Matching a target density within crystals of space group P4mm that contain arsenic

The search looks among 12 crystals of space group P4mm that contain arsenic for one with a density of 8.05 g/cm³, to within 0.10 g/cm³. Candidates are calculated one after the other with PET-OMat-S in UPET.

The table below gives the mean atomic mass of every candidate, which is known in advance.

```
candidate   mean atomic mass (u)
Co2Cu2SbAs                    74
Cu2SnAsP                      70
Mn2Cu2SbAs                    72
Fe2Cu2AsP                     57
Li2Fe2AsP                     39
Cu2SiAsP                      52
Gd2AlCo2As                    89
ZrHfAs3Se                     96
Cu2GeAsP                      61
Cu2PbAsP                      88
AlAg2Pt2As                   118
Li4Mn4As3P                    42
```

The choice is guided by a trend seen in earlier results for crystals of space group P4mm that contain arsenic: those with a higher mean atomic mass mostly show a higher density.

First, AlAg2Pt2As is calculated. Its density is 11.04 g/cm³. To bring the value down, a crystal with a lower mean atomic mass is chosen: Co2Cu2SbAs, at 74 u. It gives 8.47 g/cm³. On a straight line through the two latest results, the target corresponds to a mean atomic mass near 67 u. Next is Cu2SnAsP, the closest of those left at 70 u. It gives 5.85 g/cm³. Since the value is too low, the search turns to a higher mean atomic mass, choosing Mn2Cu2SbAs (72 u). It gives 8.00 g/cm³. This is the crystal the search was looking for, found after four runs.